Using PBEsol in VASP 6.6.1, we search for the share of P replaced by As that gives GaInP2 (P-4m2) a band gap of 0.75 eV, within a tolerance of 0.06 eV. Keep in mind that the runs are limited to 0, 25, 50 and 100 %.

Our first calculation is at 0 %, and it gives 0.91 eV.

We started at the edge of the range and landed too high. From here the search can only go one way, so we try 25 %. This gives 0.60 eV.

The target of 0.75 eV lies between the results for 0 % and 25 %, but neither is within the tolerance. The closest is 25 %, with 0.60 eV. A straight line between the two results would reach the target at about 13 %.